At what biaxial strain in the (110) plane does the refractive index at 589 nm of GaCuSe2 (I-42d) come to 3.46, within a tolerance of 0.01? Calculations with r2SCAN in VASP are used to find out. For this question the available runs cover -1.6, -0.8, 0, +0.8 and +1.6 % only.

The opening run is made at 0 % and comes out at 3.54. Since the result is too high and one run cannot indicate the direction, +0.8 % is tried next, with the result 3.46. At +0.8 % the calculation gives 3.46, which is close enough to 3.46. In all, two runs were needed.